Of 8 crystals of space group C2/c, I want the one whose band gap is 0.713 eV, within 0.050 eV. Calculations with rev-vdW-DF2 in VASP are done for one candidate at a time.

The following table shows the mean nearest-neighbour distance of the candidates, as obtained in earlier calculations.

```
candidate	mean nearest-neighbour distance (Å)
FeO4	1.605
VS4	2.109
VSe4	2.419
PdBr2	2.459
VO4	1.558
FeC5O5	1.216
PdCl2	2.320
VTe4	2.737
```

Earlier results for crystals of space group C2/c show that those with a larger mean nearest-neighbour distance mostly have a smaller band gap. This guides the choice of the next candidate.

1. The calculation for FeC5O5, the first candidate, gives 3.454 eV.
2. Since the value is too high, a larger mean nearest-neighbour distance is needed. PdBr2 has 2.459 Å and gives 0.466 eV.
3. A straight line through the last two results puts the target at a mean nearest-neighbour distance of about 2.356 Å. Of those left, PdCl2 comes nearest (2.320 Å). It gives 0.680 eV.

The search ends with PdCl2, which gives 0.680 eV, close enough to 0.713 eV, after three runs.